# Search among crystals of two elements for a target maximum atomic spin moment

Candidates: 10 crystals of two elements. Target: a maximum atomic spin moment of 0.964 μB, within 0.100 μB. Method PBE, code FLEUR, one candidate per run.

The density of states near the Fermi level of each candidate is known from previous calculations:

| candidate | structure | DOS within 0.2 eV of the Fermi level (states/eV per atom) |
|---|---|---|
| MnFe3 | P4/mmm | 1.12 |
| LaCo5 | P6/mmm | 1.65 |
| NbCo2 | cubic Laves | 1.64 |
| Ni3Pt5 | Cmm2 | 1.56 |
| CrSe | NiAs type | 0.56 |
| Ga3Ru5 | Cmmm | 0.68 |
| Ni5Pt | Pmmm | 1.63 |
| CrRh3 | Cu3Au type | 0.99 |
| Co2Au3 | R-3m | 1.11 |
| MnZn3 | P6_3/mmc | 0.44 |

The choice follows a trend seen in earlier results for crystals of two elements: where the density of states near the Fermi level is higher, the maximum atomic spin moment is mostly smaller.

1. The first candidate is Ga3Ru5, with a calculated maximum atomic spin moment of 1.295 μB.
2. To bring the value down, CrRh3 is taken next, with a higher density of states near the Fermi level of 0.99 states/eV per atom. It gives 1.890 μB.
3. Contrary to the rule of thumb, CrRh3 is further from the target than the previous candidate. The density of states near the Fermi level is not the only factor. Since the value is above the target, a candidate with a higher density of states near the Fermi level follows: Ni5Pt, at 1.63 states/eV per atom. Result: 0.720 μB.
4. From the last two points, a linear estimate points to a density of states near the Fermi level of roughly 1.50 states/eV per atom. Ni3Pt5, with 1.56 states/eV per atom, is the nearest candidate left. Its result is 0.905 μB.

This crystal meets the criterion, so no further candidates are checked.